In this example, the biaxial strain in its plane is sought at which the band gap of WS2 (single layer) reaches 1.75 eV, within 0.02 eV. The question is answered by calculations with PBE in Quantum ESPRESSO. The choice of settings is limited, since a run can be set up only at 0, +0.5, +1 and +2 %.

To begin with, a calculation is made at 0 %. It gives 1.82 eV.

The search was started at an extreme setting, and the result came out too high. Only one direction is left open. With +1 %, the next run yields 1.61 eV.

By a linear estimate through the last two points, about +0.33 % would be needed. The run is therefore made at +0.5 %, the nearest available setting, and gives 1.74 eV.

The result is close enough to the target, 1.75 eV, and no further runs are needed. In total, three runs were made.